The question is which biaxial strain in the (001) plane gives SnCO4 (I-4) a minimum direct gap of 3.21 eV, to within 0.01 eV. I answered it with PBEsol calculations in ABINIT. All structures had been relaxed with PBE before these runs. Runs are only available at -2.4, -1.2, 0, +1.2 and +2.4 %.

Starting at 0 %: 3.16 eV. That falls short, and the direction isn't clear from one run. At -1.2 % I get 3.19 eV. A straight line through the last two runs reaches the target at about -2.0 %. The nearest available setting is -2.4 %, which gives 3.21 eV. Close enough to 3.21 eV, so that ends the search after three runs.